### Finding the biaxial strain in its plane that gives Sb2TeSe2 (single layer) a chosen mean nearest-neighbour distance

Goal of this search: a mean nearest-neighbour distance of 2.909 Å for Sb2TeSe2 (single layer), with a tolerance of 0.003 Å. The setting varied is biaxial strain in its plane. Calculations use r2SCAN in VASP. For this search, the available settings are -3, -1.5, 0, +1.5 and +3 %. Values in between cannot be calculated.

Run one is at -3 %. It yields 2.852 Å. Our value is too low. Because stretching a crystal usually moves its atoms apart, the search moves toward 0 %. That run gives 2.879 Å. The linear estimate from the last two runs is +3.3 %. Nearest to that is +3 %, which gives 2.909 Å. That is close enough to 2.909 Å. The search stops after three runs.

Below, the same runs are shown as a table, from first to last.

| strain (%) | mean nearest-neighbour distance (Å) |
|---|---|
| -3 | 2.852 |
| 0 | 2.879 |
| 3 | 2.909 |